At what pressure does the mean nearest-neighbour distance of WMo2C3 (P-6m2) reach 2.194 Å, within 0.001 Å? Calculations with r2SCAN in the unnamed code answer this. We may pick from 0, 3, 6 and 9 GPa. No other setting can be run.

Run one is at 6 GPa. It yields 2.184 Å.

We know that pressure usually brings the atoms closer together. The current value is too low. This points to 0 GPa as the next setting. The result is 2.194 Å. The result matches 2.194 Å within the tolerance. We stop here.